We want to find, among 14 crystals of space group R3m, one with a mean nearest-neighbour distance of 2.08 Å give or take 0.04 Å. Each candidate is calculated in turn using VASP with PBE.

For every candidate the mean atomic mass is known in advance, as shown here.

```
candidate,mean atomic mass (u)
Co2NiMoSi8,41.43
TiZnSb2,89.19
Ag2HN,57.69
Ge4Te3S,88.17
In2Pd,112.02
SrCaPt3O8,64.69
InAu2BiSb2,160.21
LiSnTeSe,83.06
RbIO3,52.07
AlGa3In3Sb7,102.35
Al3B2As3P2,38.93
GaIn4Sb5,113.78
HgPb3Te4,166.57
Al2GaIn2N5,42.34
```

In earlier results for crystals of space group R3m, the mean nearest-neighbour distance was mostly larger where the mean atomic mass was higher. We use that to pick the next candidate.

The first candidate is HgPb3Te4, and its mean nearest-neighbour distance comes out at 3.03 Å. We need to come down, so we try SrCaPt3O8, whose mean atomic mass of 64.69 u is lower. The calculation gives 2.10 Å. This is the crystal we were looking for, and the search ends here.